Our goal is a Fermi velocity of 6.30 ×10⁵ m/s, within 0.20 ×10⁵ m/s, and the candidates are 9 crystals of space group P2/m. Each is calculated separately with PBE using SIESTA. The table below lists, for each candidate, the volume per atom obtained in earlier calculations.

```json
[
  {"candidate": "NiCu2Ag", "volume per atom (Å³)": 13.22},
  {"candidate": "ScCrMo2", "volume per atom (Å³)": 15.78},
  {"candidate": "NbW2Mo", "volume per atom (Å³)": 16.50},
  {"candidate": "Ag3Pt", "volume per atom (Å³)": 17.36},
  {"candidate": "FeCoNiPt", "volume per atom (Å³)": 12.59},
  {"candidate": "CoRhRu2", "volume per atom (Å³)": 13.18},
  {"candidate": "FeNiPdPt", "volume per atom (Å³)": 13.69},
  {"candidate": "Al3Pt", "volume per atom (Å³)": 16.67},
  {"candidate": "Ni3Pt", "volume per atom (Å³)": 12.48}
]
```

In earlier results for crystals of space group P2/m, a larger volume per atom has mostly been accompanied by a higher Fermi velocity. We use this trend to decide which of the candidates to examine. We start with NiCu2Ag, for which the calculation gives 4.72 ×10⁵ m/s. The result falls short of the target. We therefore choose FeNiPdPt, with its larger volume per atom of 13.69 Å³, and the calculation gives 2.81 ×10⁵ m/s. The result for FeNiPdPt moved away from the target, against the rule of thumb, so the volume per atom is clearly not all that counts. The search continues nonetheless. Since the value lies below the target, we turn to a crystal with a larger volume per atom, namely Al3Pt with 16.67 Å³, and obtain 6.31 ×10⁵ m/s. This is within the tolerance around the target of 6.30 ×10⁵ m/s, so the crystal sought has been found.